Search for a target band gap among crystals of space group P-4m2

We search 11 crystals of space group P-4m2 for a band gap of 0.48 eV, within 0.10 eV, calculating one candidate at a time with TPSS in VASP. The crystal structures were relaxed beforehand with r2SCAN.

For all candidates, the mean atomic mass is known in advance:

```
candidate      mean atomic mass (u)
Mg3Zn3Se4S2                   54.09
HfSnS4                        70.91
La2InAgSb4                   123.44
V2Fe2BiSb                     90.72
YTaO4                         55.64
PtSnS4                        73.67
Hf4SiGeSn2O16                 54.50
TiSnS4                        49.14
In2SbAs                      106.58
Mn3PtAs                       86.96
Hf3TiO8                       59.28
```

For crystals of space group P-4m2, earlier results indicate that the band gap is mostly smaller where the mean atomic mass is higher. The choice of candidates follows this.

The search begins with In2SbAs. Its band gap is 0.00 eV. The value is too low, so we turn to V2Fe2BiSb, whose mean atomic mass is lower at 90.72 u. Its result is 0.40 eV. This result lies within the tolerance, so this crystal is the one looked for.